Calculations with r2SCAN in the unnamed code are used to identify which of 14 crystals that contain carbon has a mean nearest-neighbour distance of 2.2454 Å, within 0.0300 Å. The candidates are treated one at a time. The mean atomic mass of each candidate is already known and is listed below.

| candidate | mean atomic mass (u) |
|---|---|
| SiGeSnCO8 (Imm2) | 29.95 |
| WGeC2 (R3m) | 70.12 |
| GeSn2C (Cm) | 80.52 |
| NiC (Cmcm) | 35.35 |
| ZrV3CN3 (Amm2) | 37.26 |
| Hf4CN2 (I-4m2) | 107.71 |
| Si7C (R3) | 26.08 |
| Ge2SnPb2C (I-4m2) | 115.06 |
| Si4Ge2SnC3 (P3m1) | 41.23 |
| GePb3C2 (P3m1) | 119.71 |
| HfTa2C3 (I4/mmm) | 96.07 |
| Nb2W2C3 (I4/mmm) | 84.22 |
| Ca3TiBi2C (P-6m2) | 85.44 |
| CrMoC2 (P4/mmm) | 42.99 |

The choice is guided by earlier results for crystals that contain carbon, in which those with a higher mean atomic mass mostly also have a larger mean nearest-neighbour distance.

1. A first calculation for CrMoC2 yields 2.1139 Å.
2. As the value falls short of the target, the next candidate is chosen with a higher mean atomic mass. This is WGeC2 (70.12 u), which yields 1.9915 Å.
3. Contrary to expectation from the rule of thumb, the result for WGeC2 moved away from the target. The mean atomic mass is thus only a partial guide, and the search goes on. Since the value is too low, a candidate with a higher mean atomic mass follows, namely HfTa2C3 with 96.07 u. The calculation gives 2.2344 Å.

Having reached the target after three runs, the search ends with this crystal.